We're looking through 11 crystals of space group P4/mmm that contain palladium for an entropy at 298 K of 30.0 J/(K·mol of atoms), with a tolerance of 0.6 J/(K·mol of atoms). The entropy at 298 K of each candidate is calculated with PET-OMAD-S in UPET as we go. Already known for each candidate is its mean atomic mass, shown below.

```
candidate  mean atomic mass (u)
PdIr                      149.3
AuPd                      151.7
PdRh                      104.7
LiScPd2                    66.2
PdPt                      150.8
VPd                        78.7
K2PdBr4                    72.0
Hg2Pd                     169.2
TaPd                      143.7
AgPd                      107.1
PdRu                      103.7
```

Here is what guides the choice: among crystals of space group P4/mmm that contain palladium, a higher mean atomic mass mostly goes with a higher entropy at 298 K, going by earlier results.

The search opens with AuPd, with an entropy at 298 K of 40.0 J/(K·mol of atoms).

That is too high, so a crystal with a lower mean atomic mass comes next: PdRu, with a mean atomic mass of 103.7 u. It gives 32.7 J/(K·mol of atoms).

From a straight line through the last two results, we'd want a mean atomic mass around 85.9 u. That points to VPd (78.7 u), with a result of 29.9 J/(K·mol of atoms).

So this is the crystal we were looking for.